This search looks for the pressure that gives MoTeO6 (P4/mbm) a mean nearest-neighbour distance of 1.875 Å, with a tolerance of 0.002 Å. All runs use PBEsol in GPAW. Runs are available only at 0, 5, 10, 15 and 20 GPa.

A first calculation at 20 GPa yields 1.850 Å.

It is known that pressure usually brings the atoms closer together. The value so far being too low, 15 GPa was chosen next and gave 1.859 Å.

By a straight line through the two latest values, the target lies at about 6.1 GPa. At 5 GPa, the nearest setting, the result is 1.881 Å.

A linear estimate from the last two results puts the target near 7.7 GPa. The closest setting is 10 GPa, which gives 1.870 Å.

Settings 5 GPa and 10 GPa are next to each other and their results enclose the target of 1.875 Å. Neither is close enough. The closer of the two is 10 GPa, at 1.870 Å. On a straight line between them, the target lies near 7.7 GPa.

The runs described above are collected below in chronological order.

| pressure (GPa) | mean nearest-neighbour distance (Å) |
|---|---|
| 20 | 1.850 |
| 15 | 1.859 |
| 5 | 1.881 |
| 10 | 1.870 |